Which share of Te replaced by S gives CuPtTe2 (P4/mmm) a lattice parameter c of 4.92 Å, within 0.03 Å? We address this with PBEsol calculations in GPAW 26.7.0. Calculations are available only at 0, 25, 50, 75 and 100 %.

We start at 0 %. This gives 5.45 Å.

At the edge of the available range, the first setting gives a value above the target. The search is thus restricted to one side. Setting 50 % is tried next and yields 5.17 Å.

A linear estimate places the target near 95 %. The closest available setting is 100 %. The run gives 4.90 Å.

The target, 4.92 Å, is thus met within the tolerance. In total the search took three runs.